Which of the films with (110) faces has the wanted electron affinity?

Which of 8 films with (110) faces has an electron affinity of 3.20 eV, within 0.09 eV? The electron affinity is calculated with HSE06@PBE in GPAW 26.7.0, one candidate at a time. The crystal structures were relaxed beforehand with r2SCAN, a different method from the one used for these values. Known from earlier calculations, the band gap of each candidate is given in the following table.

| candidate | crystal structure | film | band gap (eV) |
|---|---|---|---|
| Na2Se(110) | antifluorite | 9.7 Å | 2.9 |
| BaWO4(110) | I4_1/amd | 11.3 Å | 6.0 |
| Cs2SnCl6(110) | Fm-3m | 3.7 Å | 4.5 |
| CdSe(110) | zinc blende | 8.7 Å | 2.1 |
| LiF(110) | rock salt | 10.1 Å | 8.0 |
| SiGe(110) | zinc blende | 11.7 Å, H-capped | 1.6 |
| Li2SiO3(110) | Cmc2_1 | 14.0 Å | 5.8 |
| Rb2ICl(110) | P4/mmm | 14.6 Å | 4.4 |

To pick the next candidate, we use a trend seen in earlier results for films with (110) faces: a larger band gap mostly comes with a smaller electron affinity.

As a first candidate, BaWO4(110) gives 2.21 eV.

Too low. A smaller band gap is needed, so Rb2ICl(110) (4.4 eV) is next, giving 1.42 eV.

Against the rule of thumb, Rb2ICl(110) takes the result further from the target. Clearly band gap is not the only factor, and the search continues. Since the result is too low, we pick a crystal with a smaller band gap, namely SiGe(110) (1.6 eV), and get 3.20 eV.

Since the result lies within the tolerance, the search is over and this crystal is the one sought.